We search 9 crystals that contain tellurium for a volume per atom of 24.25 Å³, within 0.40 Å³, running PBE in VASP 6.6.1 on a single candidate at each step. The table below lists the known mean atomic mass for every candidate.

| candidate | mean atomic mass (u) |
|---|---|
| Mg4TeS3 (Amm2) | 40 |
| NdSbTe (P4/nmm) | 131 |
| Zn4Te3O (P-43m) | 83 |
| In2PTe (Imma) | 97 |
| Zn6TeSeS4 (P3m1) | 61 |
| Pb3TeSe2 (Immm) | 151 |
| HgPbTeS (R3m) | 142 |
| Sn3Pb4Te7 (C2/m) | 148 |
| Zn2TeS (R3m) | 73 |

Earlier results for crystals that contain tellurium show that those with a higher mean atomic mass mostly have a larger volume per atom. This guides the choice of the next candidate.

A calculation on NdSbTe opens the search and returns 30.05 Å³. To bring the result down toward the target, we choose a lower mean atomic mass: Zn4Te3O with 83 u, giving 24.32 Å³. This crystal matches the target of 24.25 Å³, so no further candidate is needed.